## Identifying a crystal among crystals of three elements with a required band gap

The aim is to find, among 10 crystals of three elements, a crystal whose band gap is 5.983 eV to within 0.100 eV. Candidates are calculated one after another using HSE06 in the unnamed plane-wave code. Prior to these calculations, all structures were relaxed using PBEsol. The candidates and their mean atomic mass, which is already known, are given below.

```
candidate  structure  mean atomic mass (u)
Ru2Mo3N5       P-6m2                    56
CrWN2           R-3m                    66
Na2CO3          C2/m                    18
HfSnS4        P2_1/m                    71
ZrSiO4          Cmmm                    31
InTlTe          Pnma                   149
NbSbTe4         Cmmm                   121
TiGeO4          Pmmm                    31
PdPt2Sn6       P-3m1                   134
Y2Sc3N5         Immm                    38
```

For crystals of three elements, previous results indicate that the band gap is mostly smaller where the mean atomic mass is higher. The choice of candidates is guided accordingly. For the first candidate, CrWN2, the band gap comes out as 0.000 eV. The last value being too low, ZrSiO4 follows, with a lower mean atomic mass of 31 u. It returns 3.078 eV. The result is too low, so a crystal with a lower mean atomic mass is taken next: Na2CO3, with a mean atomic mass of 18 u. It gives 5.920 eV. This is the crystal that was sought, and the search ends here.